The aim is to find the share of As replaced by Sb at which the density of Al4GaAs3P2 (Imm2) equals 3.937 g/cm³ to within 0.020 g/cm³. I use HSE06 calculations carried out with VASP. The settings available to me were 0, 16.7, 66.7, 83.3 and 100 %, and I have no results in between.

At 0 %, the first calculation yields 3.532 g/cm³. I began at an extreme of the setting range and obtained a value below the target. That left settings on one side only, and I continued with 16.7 %, which yielded 3.627 g/cm³. A straight line through the last two runs reaches the target at about 71 %. The nearest available setting is 66.7 %, which gives 3.831 g/cm³. The last two runs, joined by a straight line, put the target at roughly 93 %. At 100 %, the nearest available setting, I find 3.950 g/cm³. The result agrees with 3.937 g/cm³ within the tolerance, which concluded the search. In total I made four runs.

All calculations described above appear in the following table, in the order they were made.

```
share replaced (%),density (g/cm³)
0,3.532
16.7,3.627
66.7,3.831
100,3.950
```